Suppose we want the strain normal to the plane of Ru (hcp) to be 1.0 %, give or take 0.1 %. What biaxial strain in the (10-10) plane is needed? Calculations with PBEsol, using VASP 6.6.1, will tell us. You cannot pick any setting you like, though. A run can be carried out at -1.5, -0.75, +0.75 and +1.5 % only.

Our first calculation is at +0.75 %. The result is -0.5 %. So far the value is too low. Since a crystal that is stretched in a plane usually gets thinner across it, the next setting to try is -1.5 %, which gives 1.0 %. That is close enough to the target of 1.0 %, and we can stop.